## Finding the biaxial strain in the (0001) plane that gives AlBPN (P-6m2) a specified density

This problem asks for the biaxial strain in the (0001) plane that brings the density of AlBPN (P-6m2) to 2.48 g/cm³, within 0.01 g/cm³. Each run is a PBE+D3(BJ) calculation in Quantum ESPRESSO 7.5. Calculations can be carried out only at the following settings: -2.4, -1.6, -0.8 and 0 %.

Starting at 0 %, the calculation gives 2.45 g/cm³.

It is known that stretching a crystal usually lowers its density. As the value so far is too low, the next setting lies on the side this indicates, and the run at −0.8 % gives 2.48 g/cm³. This lies within the tolerance of the target value, and no further runs are needed.